At which biaxial strain in the (0001) plane does the minimum direct gap of GaIn3O6 (R3) reach 1.36 eV, within 0.01 eV? Calculations with PBEsol in VASP 6.6.1 answer this. For this question the available settings are -1, 0, +1 and +2 %. No other values can be computed.

The first run, at 0 %, gives 1.42 eV.

The value is above the target, and a single run does not show which way to go. A second run at -1 % gives 1.47 eV.

Following a straight line through the last two runs, the target lies near +1.2 %. The next run uses +1 %, the nearest setting, and gives 1.36 eV.

Since this falls within the tolerance, the search is complete after three runs.